Which of 12 films that contain hafnium has a density of states near the Fermi level of 0.52 states/eV per atom, within 0.04 states/eV per atom? I calculate the density of states near the Fermi level with PBEsol in Quantum ESPRESSO, one candidate at a time. Before starting, I list the mean nearest-neighbour distance of the candidates, which earlier calculations have already provided.

| candidate | crystal structure | film | mean nearest-neighbour distance (Å) |
|---|---|---|---|
| ZrHfSi2(010) | Pmc2_1 | 5.2 Å | 2.5463 |
| ZrHfCN(11-20) | R3m | 9.7 Å | 2.1938 |
| HfTaNbC3(010) | Imm2 | 6.7 Å | 2.1766 |
| Hf3Ge2(100) | P4/mbm | 10.7 Å | 2.6828 |
| Zr3Hf(0001) | P6_3/mmc | 10.2 Å | 3.0082 |
| HfTiW2O8(010) | Cmmm | 10.3 Å | 1.9566 |
| HfNbO4(100) | P-42_1m | 4.8 Å | 1.9061 |
| HfTi2(100) | C2/m | 7.3 Å | 2.7832 |
| ZrHfAu(001) | – | 12 Å, Zr at the surface | 2.9132 |
| Hf2Ge(101) | I4/mcm | 10.2 Å | 2.7370 |
| Hf5Te2Se3(11-20) | – | 9 Å, Te at the surface | 2.6976 |
| HfV3(010) | Cmmm | 9.2 Å | 2.5460 |

To pick candidates, I rely on what earlier results show for films that contain hafnium: those with a larger mean nearest-neighbour distance mostly have a higher density of states near the Fermi level.

My first calculation is for HfNbO4(100), which gives 0.41 states/eV per atom. I need a higher value, so I go to a crystal with a larger mean nearest-neighbour distance. For HfTiW2O8(010), with 1.9566 Å, I get 0.54 states/eV per atom. So this crystal is the one I wanted, and I stop here.